This part of the work searches over strain along [100] under uniaxial stress for Zr4V4ReW3 (C2/m) until its transverse strain matches 0.742 % to within 0.080 %, using PET-OMat-S calculations in UPET 0.3.1. For now, the set of settings we can run is limited to -2, -1, +1 and +2 %.

We started at -1 % and got 0.386 %.
So far the result is too low. Since a crystal that is stretched in one direction usually shrinks across it, we moved to -2 % next, and that gave 0.767 %.
This meets the target of 0.742 % within the tolerance, and the search is finished.